# Determination of the isotropic strain required for a target pressure in TiSi2 (Fddd)

The isotropic strain at which the pressure of TiSi2 (Fddd) reaches -4.7 GPa, within 2.0 GPa, was determined from r2SCAN calculations performed with the unnamed plane-wave code. Runs can be performed only at the settings -5.34, -5.29, -2.69, +0.86, +2.66 and +4.09 %, and no intermediate values are accessible.

At -5.29 %, a value of 34.9 GPa was obtained. The value obtained so far was too high. Since compressing the lattice raises the pressure, the search moved to -2.69 %, which gave 14.7 GPa. From a straight line through the two most recent points, the target is expected at about -0.193 %. The run at +0.86 %, the nearest available setting, yielded -3.7 GPa. Agreement within the tolerance was thereby reached after three runs, and the search was ended.

The table below gives all of the preceding runs, arranged in the order of their execution.

| strain (%) | pressure (GPa) |
|---|---|
| -5.29 | 34.9 |
| -2.69 | 14.7 |
| 0.86 | -3.7 |